Which biaxial strain in the (110) plane brings the volume per atom of Ta2Si (I4/mcm) to 16.906 Å³ within 0.030 Å³? PBE runs in VASP decide it. Settings other than 0, +1, +2 and +3 % cannot be run.

Run 1, at 0 %, gives 16.248 Å³. The result so far is too low, and stretching a crystal usually gives it more volume. +2 % is therefore next and gives 16.668 Å³. A straight line through the last two runs reaches the target near +3.1 %. The nearest available setting is +3 %, which gives 16.885 Å³. This is within tolerance, and the search ends after three runs.

Each run made so far appears below, in the order it was made.

| strain (%) | volume per atom (Å³) |
|---|---|
| 0 | 16.248 |
| 2 | 16.668 |
| 3 | 16.885 |